# Finding the pressure that gives BaLa2TiO6 (R32) the wanted volume per atom

I want to find the pressure at which the volume per atom of BaLa2TiO6 (R32) reaches 17.7 Å³, within 0.1 Å³, using PBE calculations in GPAW. Runs are possible at 0, 2, 4 and 8 GPa and at no other setting.

Starting at 0 GPa, I get 18.3 Å³. Result is too high. From physics, pressure lowers the volume per atom. Next I ran 2 GPa, and it gave 17.7 Å³. This is within tolerance, so the search ends after two runs.